We look for a crystal with a maximum zone-centre phonon frequency without LO shift of 507 cm⁻¹, within 20 cm⁻¹, among 15 crystals of four elements, calculating one candidate after another with MACE-MPA-0 in MACE. Here are the candidates alongside their mean nearest-neighbour distance, as found in earlier calculations.

```json
[
  {"candidate": "HfTi2MoN4", "structure": "P4/mmm", "mean nearest-neighbour distance (Å)": 2.1063},
  {"candidate": "HfAl2CdO6", "structure": "P-3m1", "mean nearest-neighbour distance (Å)": 1.9154},
  {"candidate": "Li2GaBiO4", "structure": "P-3m1", "mean nearest-neighbour distance (Å)": 1.9060},
  {"candidate": "ZrTi2Pb3O9", "structure": "Cmmm", "mean nearest-neighbour distance (Å)": 2.1080},
  {"candidate": "In2CuAu6Pd", "structure": "P3m1", "mean nearest-neighbour distance (Å)": 2.7072},
  {"candidate": "ZrHfCN", "structure": "P2_1/m", "mean nearest-neighbour distance (Å)": 2.2903},
  {"candidate": "AlGaInAs3", "structure": "Cm", "mean nearest-neighbour distance (Å)": 2.5138},
  {"candidate": "CaMgZnN2", "structure": "P2/c", "mean nearest-neighbour distance (Å)": 2.1816},
  {"candidate": "TaAlPb2O6", "structure": "Pmm2", "mean nearest-neighbour distance (Å)": 2.0705},
  {"candidate": "Co3Ni3Si2Ge", "structure": "Pm", "mean nearest-neighbour distance (Å)": 2.2926},
  {"candidate": "CeGdCuO4", "structure": "Cmcm", "mean nearest-neighbour distance (Å)": 2.1766},
  {"candidate": "ZrCoSi2Ge2", "structure": "C2", "mean nearest-neighbour distance (Å)": 2.6070},
  {"candidate": "Na2NbAgO4", "structure": "P-6m2", "mean nearest-neighbour distance (Å)": 2.0777},
  {"candidate": "Ba2SiGeO6", "structure": "Fm-3m", "mean nearest-neighbour distance (Å)": 2.0788},
  {"candidate": "Cr3Ga2Fe3C2", "structure": "P-4m2", "mean nearest-neighbour distance (Å)": 2.0589}
]
```

Among crystals of four elements, a larger mean nearest-neighbour distance has usually gone together with a lower maximum zone-centre phonon frequency without LO shift. That pattern steers the search.

Beginning with Ba2SiGeO6, we obtain a maximum zone-centre phonon frequency without LO shift of 611 cm⁻¹. Since the value is above the target, a crystal with a larger mean nearest-neighbour distance comes next. CaMgZnN2, whose mean nearest-neighbour distance is 2.1816 Å, yields 519 cm⁻¹. With that result, the search has found its crystal, after two runs.